# A wanted density and where to find it among crystals that contain tin

Using PBEsol in VASP, we calculate the density of 10 crystals that contain tin one at a time until we find one that reaches 4.151 g/cm³ within 0.200 g/cm³. The mean atomic mass of each candidate is known beforehand and is listed below.

| candidate | structure | mean atomic mass (u) |
|---|---|---|
| Ge3Sn2Se5 | C2/m | 85.0 |
| RuSnPb2O6 | P4/mmm | 73.0 |
| Si2Sn3 | R3m | 82.5 |
| GeSnSb2Te3Se2 | Cm | 108.4 |
| Si2SnCO8 | Pm | 26.2 |
| GeSn | Amm2 | 95.7 |
| SiSn | R-3m | 73.4 |
| SrSnO3 | Imma | 50.9 |
| Ag2Au2SnSb | Pmm2 | 141.7 |
| Si6Ge5Sn | P31m | 54.2 |

Among crystals that contain tin, a higher mean atomic mass has mostly gone together with a higher density in earlier results. We use this trend to decide which candidate to try next.

The first candidate is RuSnPb2O6, and the calculation gives a density of 9.447 g/cm³.

This is too high, so a crystal with a lower mean atomic mass is chosen next: SrSnO3, with a mean atomic mass of 50.9 u. It gives 6.353 g/cm³.

A linear estimate from the last two results places the target near a mean atomic mass of 35.2 u. Among those left, Si2SnCO8 comes closest with 26.2 u, and the calculation gives 4.057 g/cm³.

The result lies close enough to the target of 4.151 g/cm³, and this crystal is therefore the one sought.